**A target ionisation energy among films that contain cadmium**

Task: among 13 films that contain cadmium, find one whose ionisation energy is 5.62 eV, within 0.03 eV. The ionisation energy comes from PBEsol calculations in Quantum ESPRESSO 7.5, done one at a time.

Earlier calculations give the mean nearest-neighbour distance for each candidate, as listed below.

```
candidate           crystal structure                    film  mean nearest-neighbour distance (Å)
HgCdTe2(110)                   Pmc2_1                   4.0 Å                                2.757
ZnCdTe2(110)                    I-42d                  11.1 Å                                2.649
HgCdSe2(11-20)                   P3m1                   8.7 Å                                2.592
CdZnS2(110)                     I-42d                   6.0 Å                                2.315
Cd3SeS2(010)                     Imm2                  18.8 Å                                2.518
AlInCdO4(11-20)                   R3m                   5.0 Å                                1.939
Cd5Te4Se(100)                   I-4m2                   9.1 Å                                2.723
CdPb3S4(11-20)                   R-3m                  10.2 Å                                2.658
Cd2HgSe2S(100)                   Imm2                   4.3 Å                                2.517
Cd2Hg2Te3Se(11-20)               P3m1                   4.5 Å                                2.674
ZnCdSe2(11-20)                   P3m1                   4.1 Å                                2.419
Zn2CdSe3(11-20)                  P3m1                   6.1 Å                                2.431
CdHgTeSe(11-20)                     –  9 Å, Se at the surface                                2.665
```

Among films that contain cadmium, a larger mean nearest-neighbour distance mostly goes with a lower ionisation energy, according to earlier results. The search uses this as a guide.

For a start, ZnCdTe2(110) is taken. Its ionisation energy is 5.20 eV.

Too low. The search moves to a smaller mean nearest-neighbour distance and takes ZnCdSe2(11-20) (2.419 Å). Its result is 5.98 eV.

A straight line through the last two results reaches the target at a mean nearest-neighbour distance near 2.525 Å. Next is Cd3SeS2(010), closest at 2.518 Å, which gives 5.76 eV.

The last two results, on a straight line, point to a mean nearest-neighbour distance of about 2.581 Å. Among those left, HgCdSe2(11-20) is closest with 2.592 Å. Its result is 5.61 eV.

The result meets the target value 5.62 eV. This crystal is the one sought, found after four runs.